**The biaxial strain in the (0001) plane at which GaAlN2 (P3m1) reaches a target band gap**

Which biaxial strain in the (0001) plane gives GaAlN2 (P3m1) a band gap of 2.484 eV, within 0.020 eV? We address this with PBEsol+D3(BJ) calculations in GPAW. We used structures relaxed previously with PBE. Calculations are available only at -2, -1, 0, +1 and +2 %.

At 0 %, the first calculation yields 2.603 eV.

The first value is too high. To learn which way to move, we run at +1 %. This gives 2.550 eV.

We draw a straight line through the last two results. It reaches the target at about +2.2 %. At +2 %, the nearest option, we obtain 2.436 eV.

The target of 2.484 eV lies between the results for +1 % and +2 %. These are neighbouring settings. Neither result lies within the tolerance. The closest is +2 %, with 2.436 eV. Linear interpolation reaches the target at about +1.6 %.